The task is to find, among 10 crystals that contain tantalum, one whose formation energy is -0.61 eV/atom, within 0.10 eV/atom. Candidates are calculated one after another with r2SCAN in VASP. The candidates and their mean nearest-neighbour distance, as found in earlier calculations, are these:

```
candidate      structure  mean nearest-neighbour distance (Å)
TaMo2               Fmmm                                 2.72
Ta4MoC5             R-3m                                 2.22
TaBe2SbAs4          Pmm2                                 2.37
TaAlSiGeO8         I-4m2                                 1.73
ZrTi2TaSi6Ge2         C2                                 2.57
Zr2TaN3           I4/mmm                                 2.23
Ta2CN               P3m1                                 2.04
TiTaMoC3            P3m1                                 2.19
Ta3WC4              Pmmm                                 2.22
Na3Ta2NbB2O12       Amm2                                 1.82
```

Among crystals that contain tantalum, a larger mean nearest-neighbour distance has mostly gone with a higher formation energy in earlier results, and this guides which candidate we try.

First up is TaBe2SbAs4, which gives 0.00 eV/atom. That result is too high, so a crystal with a smaller mean nearest-neighbour distance comes next: TiTaMoC3, whose mean nearest-neighbour distance is 2.19 Å. It gives -0.60 eV/atom. The value is within the tolerance, so the search ends with this crystal after two runs.